## Finding the strain along [111] under uniaxial stress that gives BaSe (rock salt) a target mean nearest-neighbour distance

We run Quantum ESPRESSO with PBEsol at several values of the strain along [111] under uniaxial stress until the mean nearest-neighbour distance of BaSe (rock salt) lies within 0.001 Å of 3.283 Å. The setup permits runs at 0, +1.2, +2.4 and +3.6 %. No intermediate or further settings enter the calculation.

At 0 %, the first calculation yields 3.279 Å. So far the value is too low. We know that stretching a crystal usually moves its atoms apart. The next run therefore uses +1.2 % and returns 3.284 Å. The value falls within the tolerance. We stop the search. An interpolation between the runs gives 3.283 Å at roughly +0.96 %.